## Picking a crystal from crystals of space group I4/m by its density of states near the Fermi level

I looked for a crystal among 8 crystals of space group I4/m with a density of states near the Fermi level of 0.8 states/eV per atom, give or take 0.1 states/eV per atom. Each candidate was calculated in turn with LDA in GPAW 26.7.0. The candidates, with their known mean atomic mass:

```
candidate  mean atomic mass (u)
BaFe2S4                   53.89
ScAu4                    166.57
MnAlBi2O6                 59.59
AlFeBi2O6                 59.68
TaMo4                    112.95
ScAg4                     95.29
AlRuBi2O6                 64.20
Mg4Sc                     28.44
```

I chose the next candidate using a trend from earlier results for crystals of space group I4/m: where the mean atomic mass is higher, the density of states near the Fermi level is mostly lower.

First candidate: BaFe2S4, with 0.6 states/eV per atom. That is too low, so next is a crystal with a lower mean atomic mass: Mg4Sc, with 28.44 u. It gives 0.8 states/eV per atom. This crystal fits the target within the tolerance, and I stopped the search after two runs.